**The ionisation energy of films that contain tellurium compared with a target value**

The task is to find, among 12 films that contain tellurium, one with an ionisation energy of 4.20 eV, to within 0.06 eV. Each candidate is calculated separately with PBE+D3(BJ) in CP2K. Before these calculations, the structures had been relaxed with another method, PBEsol. Previous calculations provide the band gap of each candidate. They are listed in the table below.

```
candidate           crystal structure                    film  band gap (eV)
ZnCd3HgTe5(010)                    Cm                   9.1 Å            1.3
Cd5TeSeS3(11-20)                  R3m                   4.2 Å            2.2
LiAgTe(110)              half-Heusler                   4.6 Å            1.5
AlInTe3(0001)                     R-3                  19.5 Å            0.2
Mg2Zn2TeSe3(11-20)                  –  8 Å, Te at the surface            2.4
LaTeF(100)                     P4/nmm                   6.4 Å            0.9
Sr2Li2TeC(100)                 Pmn2_1                   8.2 Å            0.3
Zn3TeSeS(11-20)                  P3m1                   8.1 Å            2.0
Hg5Te4Se(010)                      Cm                   4.6 Å            1.5
ZnTe(10-10)                  wurtzite                  11.1 Å            1.7
HgZnTe2(11-20)                    R3m                   4.4 Å            1.7
ZnCdHgTe3(11-20)                 P3m1                   4.5 Å            2.1
```

Earlier data on films that contain tellurium show a tendency that helps here. Those with a larger band gap mostly also have a higher ionisation energy, and the next candidate is chosen accordingly.

The first candidate is Hg5Te4Se(010), with an ionisation energy of 4.79 eV. That is too high, so the next candidate has a smaller band gap: ZnCd3HgTe5(010), with 1.3 eV. It gives 5.10 eV. The rule of thumb fails for ZnCd3HgTe5(010), whose result lies further from the target. Something besides the band gap plays a part, and the search continues. Since the result lies above the target, we turn to a crystal with a smaller band gap. This is Sr2Li2TeC(100), at 0.3 eV, and it gives 2.32 eV. Joining the last two results by a straight line, the target falls at a band gap of roughly 1.0 eV. Among those left, LaTeF(100) with 0.9 eV is nearest, and its result is 4.16 eV. With this result the search is complete, and this is the crystal that was looked for.